For AlGaIn2AsP3 (Pmm2), a volume per atom of 23.37 Å³ is targeted, with a tolerance of 0.05 Å³. The pressure is varied, and each setting is calculated with PBE in CP2K 2026.2. The search is restricted to 0, 1, 2 and 3 GPa, since runs are possible at these settings alone.

At 0 GPa, the result is 24.37 Å³. The value obtained so far was too high. It is known that pressure lowers the volume per atom. The next run therefore used 2 GPa, on the side this points to. It gave 23.67 Å³.

The last two runs suggest, by a linear estimate, a setting of about 2.9 GPa. The closest available one is 3 GPa. It gives 23.36 Å³. With 23.36 Å³ at 3 GPa, the target is reached. This took three runs.

The complete set of runs is given below in the order of execution.

| pressure (GPa) | volume per atom (Å³) |
|---|---|
| 0 | 24.37 |
| 2 | 23.67 |
| 3 | 23.36 |